For Ti2Si3Ge (C2), the share of Ti replaced by Ta is sought at which the volume per atom comes to 14.6 Å³, with a tolerance of 0.1 Å³. Each run is a PET-OMat-S calculation in UPET 0.3.1. Calculations are available only at 0, 25, 50, 75 and 100 %.

Beginning at 100 %, the calculation returns 15.2 Å³.

A value that is too high at the extreme setting of the range leaves only one direction open. The search continued with 50 % and obtained 14.9 Å³.

This moved toward the target without reaching it. Continuing in the same direction to 25 % gives 14.8 Å³.

The last step went in the right direction but not far enough, so the next run is made further on, at 0 %. It gives 14.6 Å³.

With this result inside the tolerance, the search is complete.